Aim: find the strain along [111] under uniaxial stress at which AlAs (zinc blende) has a mean nearest-neighbour distance of 2.4620 Å, within 0.0006 Å, using PBEsol in VASP 6.6.1. We can run at -1.5, -0.75, 0, +0.75 and +1.5 % only.

The first run, at 0 %, gives 2.4600 Å. The value so far is too low. Since stretching a crystal usually moves its atoms apart, the next run uses +1.5 %, which gives 2.4633 Å. A straight line through the two latest runs hits the target at about +0.91 %. At +0.75 %, the nearest available setting, the result is 2.4617 Å. This is within tolerance of the target, so the search ends.